This entry searches 12 crystals that contain zinc for one with a bulk modulus of 154.3 GPa, within 4.0 GPa. Candidates are calculated one by one with PET-OMAD-S+D3(BJ) in UPET 0.3.1. Earlier calculations give the volume per atom of each candidate:

```
candidate    structure  volume per atom (Å³)
Zn5CdTe3Se3       P3m1                  25.2
BaSrZnMoO6       F-43m                  12.5
MgZnCd2S4           Cm                  22.1
ZnSiAsP            P-4                  19.4
Zn3Te2Se          Imm2                  25.1
Zn5Te3Se2        I-4m2                  24.8
MgZnCd2Se4        Amm2                  25.3
Zn3Te2S           P3m1                  24.1
Mg3Zn4CdS8          Pm                  20.5
MgZnHgS3          P3m1                  21.6
ZnGeN2             R3m                  11.3
MgZn2CdSe4          Pm                  23.9
```

For crystals that contain zinc, earlier results indicate that the bulk modulus is mostly lower where the volume per atom is larger. The search uses this to decide which candidate to try.

Run 1 is MgZnHgS3. Its bulk modulus comes out as 66.7 GPa. Too low. Next is a crystal with a smaller volume per atom, ZnGeN2 at 11.3 Å³. Result: 166.9 GPa. Linear estimate: a volume per atom of about 12.6 Å³. Nearest remaining candidate: BaSrZnMoO6, with 12.5 Å³. Result: 152.2 GPa. This is the crystal searched for. The search ends.